### Finding the volume per atom that gives PtAs (zinc blende) a chosen pressure

We want to find the volume per atom at which PtAs (zinc blende) has a pressure of -4.8 GPa, give or take 0.5 GPa. To get there we run PBE calculations in the unnamed plane-wave code. The settings we can run are 21.034, 22.258, 22.703, 23.148, 23.816 and 24.484 Å³, and those are the only ones available to us.

At 24.484 Å³, our first calculation comes out at -8.1 GPa. The result is too low. It helps to recall that a smaller volume means a higher pressure. Following that, we try 23.148 Å³, which gives -3.8 GPa.

With the target between the results at 23.148 Å³ and 24.484 Å³, the natural next step is 23.816 Å³, which gives -6.1 GPa. No setting hits the target here. The neighbours 23.148 Å³ and 23.816 Å³ bracket -4.8 GPa, yet both miss by more than the tolerance. The nearest result comes from 23.148 Å³, at -3.8 GPa, and a straight line between the two puts the crossing near 23.44 Å³.